## Adjusting biaxial strain in the (11-20) plane to reach a target mean nearest-neighbour distance in InSb (wurtzite)

This search looks for the biaxial strain in the (11-20) plane that brings the mean nearest-neighbour distance of InSb (wurtzite) to 2.887 Å within 0.001 Å. All runs use PET-OMat-S in UPET. We can run the calculations at 0, +1, +2 and +3 %, and at no other settings.

A first run at 0 % comes out at 2.872 Å. So far the result is too low. It is known that stretching a crystal usually moves its atoms apart. Following this, the search moves to +1 % and obtains 2.879 Å.

Using a straight line through the two latest results gives about +2.1 %, and the run at +2 %, the nearest setting, gives 2.887 Å. With this result inside the tolerance, no further runs are needed.